Question: at which biaxial strain in the (001) plane does the in-plane stress of ZrTiV2Co4Si4 (Pm) reach 3.05 GPa, within 0.60 GPa? We answer it with calculations using PET-OMat-S in UPET. The available settings are -2, -1, +1 and +2 %. There are no runs at any other setting.

Starting point: -2 %, which gives -6.16 GPa.
The value so far is too low. Since more stretching needs more tensile stress, the next setting to try is -1 %, on the side that this points to. It gives -2.96 GPa.
A linear estimate from the last two runs gives about +0.9 %. The closest available setting is +1 %, and it gives 2.76 GPa.
That meets the target of 3.05 GPa within the tolerance, which ends the search.